Our task is to find the pressure for which the volume per atom of Ni4SiGe (P-6m2) comes to 11.294 Å³, allowing a deviation of 0.020 Å³. The calculations are done with PBE in CP2K. The available settings are 0, 2.5, 5 and 7.5 GPa. Any answer therefore has to be one of these values.

At 0 GPa, the starting point, the calculation yields 11.600 Å³. The result so far is too high. Since pressure lowers the volume per atom, the next setting should lie on the side that corrects this, so we ran 2.5 GPa, which gave 11.447 Å³. The last two runs define a straight line, and it meets the target at about 5.0 GPa. Since 5 GPa is the nearest setting we can use, we run there and find 11.306 Å³. The value is within the tolerance, which completes the search after three runs.